Calculations with VASP at the PBE level were carried out candidate by candidate to find which of 12 crystals that contain nickel has a density of 7.9 g/cm³ within 0.3 g/cm³. The previously known mean atomic masses of the candidates are collected in the following table.

\begin{tabular}{lr}
\hline
candidate & mean atomic mass (u) \\
\hline
Ni3CuAg2Sn2 (Pmm2) & 86.6 \\
Ni6Sn2B (P-62m) & 66.7 \\
NiPdSiGe (Pm) & 66.5 \\
Ni6WMo (P-6m2) & 79.0 \\
NiPt2 (fluorite) & 149.6 \\
CoNi4Si10 (R-3m) & 38.3 \\
KNi2Se2 (I4/mmm) & 62.9 \\
CoNiAs2 (P-3m1) & 66.9 \\
CaMgNi4O8 (I-4) & 30.5 \\
MnNiH4 (Cmmm) & 19.6 \\
NiCuAgSn (Pmm2) & 87.2 \\
Ni5CuRu (P-6m2) & 65.4 \\
\hline
\end{tabular}

Since earlier results for crystals that contain nickel show that a higher mean atomic mass mostly goes with a higher density, the candidates are chosen with this in mind. Calculated first, Ni6WMo has a density of 11.0 g/cm³. Being too high, this led us to a candidate with a lower mean atomic mass, namely CoNi4Si10 (38.3 u), for which the calculation gives 4.8 g/cm³. A linear estimate from the last two results places the target near a mean atomic mass of 58.7 u. The closest remaining candidate is KNi2Se2, with 62.9 u. It gives 5.1 g/cm³. Since the result falls short of the target, we moved to a higher mean atomic mass and calculated CoNiAs2 (66.9 u), obtaining 7.9 g/cm³. This crystal is therefore the one that was looked for, and the search ends after four runs.